### Searching crystals that contain gallium for a wanted elastic constant C44

Which of 9 crystals that contain gallium has an elastic constant C44 of 99 GPa, within 3 GPa? We calculate the elastic constant C44 with MACE-MPA-0+D3(BJ) in MACE, one candidate at a time. Earlier calculations provide the formation energy of every candidate, as listed here.

| candidate | structure | formation energy (eV/atom) |
|---|---|---|
| Sc2GaInO6 | R3 | -2.82 |
| Y2GaInSe6 | P-6m2 | -1.12 |
| GaInSb2 | P3m1 | -0.07 |
| ScAl2GaO6 | R3 | -3.06 |
| Ca2TaGaN4 | P4mm | -1.06 |
| AlGaSeS | P3m1 | -0.72 |
| Lu2GaInO6 | P-6m2 | -2.91 |
| GaTlSeS | P3m1 | -0.36 |
| ScGaO3 | R32 | -2.88 |

Earlier results for crystals that contain gallium show that those with a higher formation energy mostly have a lower elastic constant C44. We use this to guide the choice among the candidates.

The search opens with Ca2TaGaN4, whose calculated elastic constant C44 is 38 GPa. The value lies below the target, so we turn to Lu2GaInO6, whose formation energy of -2.91 eV/atom is lower. It comes out at 84 GPa. The result is below the target. We therefore move to a lower formation energy and try ScAl2GaO6 (-3.06 eV/atom), which gives 98 GPa. So this crystal is the one we were searching for, and we can stop here.